Which of the crystals that contain tin has the wanted maximum zone-centre phonon frequency without LO shift

Among 14 crystals that contain tin, we looked for one with a maximum zone-centre phonon frequency without LO shift of 744 cm⁻¹, within 20 cm⁻¹. The maximum zone-centre phonon frequency without LO shift was calculated with SevenNet-0 in SevenNet, candidate by candidate. We already had the mean atomic mass of all candidates. Here it is.

```
candidate             mean atomic mass (u)
ZrHfSn2O6 (P4mm)                        60
ZnSn2Te3 (P-3m1)                       114
Si7Sn (P-4m2)                           39
Sr2MgSn2O7 (P-42_1m)                    46
NiAuSn8 (C222)                         121
SrAl2SnO6 (I-42m)                       36
LiSn2BiO6 (R3)                          55
CuAuSn2 (Imm2)                         124
PtSnSeS3 (Ima2)                         81
InCuSn2O6 (Amm2)                        51
LaTaSn2O6 (R-3)                         65
CaZrIn3Sn3 (P4mm)                      104
Ca3SnS (Pm-3m)                          54
In2Cu3Sn (Amm2)                         90
```

Among crystals that contain tin, a higher mean atomic mass had mostly gone with a lower maximum zone-centre phonon frequency without LO shift in earlier results. We used this to choose.

Sr2MgSn2O7 was calculated first. The maximum zone-centre phonon frequency without LO shift was 700 cm⁻¹.

This was too low. We picked Si7Sn, with a lower mean atomic mass of 39 u. The result was 420 cm⁻¹.

The value for Si7Sn went the wrong way. Mean atomic mass did not explain everything. We kept searching. Since the value is too low, the next candidate is SrAl2SnO6, whose mean atomic mass is lower (36 u). Result: 725 cm⁻¹.

That result lay within the tolerance. This was the crystal looked for, found after three runs.